# Biaxial strain in the (10-10) plane as a means of setting the density of SrAuBi (P6_3/mmc)

The aim is to find, by calculation with PBE in GPAW, the biaxial strain in the (10-10) plane for which the density of SrAuBi (P6_3/mmc) equals 8.75 g/cm³ within 0.01 g/cm³. Calculations are available at -1, -0.5, 0, +0.5 and +1 % and at no other settings.

The search opens with a run at 0 %, which gives 8.87 g/cm³. With the current result too high, the next step follows from the fact that stretching a crystal usually lowers its density. That step is +0.5 %, and its value is 8.81 g/cm³. According to a straight line through the two most recent results, the target lies at about +1.00 %. Since the nearest setting available is +1 %, the next run is made there and gives 8.75 g/cm³. The target of 8.75 g/cm³ is thereby met within the tolerance, after three runs in all.